The aim was to find the shear strain between [001] and [100] at which the minimum direct gap of MgZnO2 (P4/mmm) reached 2.77 eV within 0.01 eV. This was determined from PBEsol calculations in VASP. The grid of settings comprised 0, +1.5, +3 and +4.5 % only.

A first calculation was made at +3 % and gave 2.71 eV.
The result fell short of the target. With only one point available, the direction of change was unknown, and a further run at +4.5 % gave 2.64 eV.
A linear estimate from the last two runs placed the target near +1.7 %, so the next run was made at +1.5 %, the closest available setting. It gave 2.77 eV.
This lay close enough to the target of 2.77 eV, and the search stopped after three runs.

In the order of execution, the runs described in this section were as follows.

```
strain (%),minimum direct gap (eV)
3,2.71
4.5,2.64
1.5,2.77
```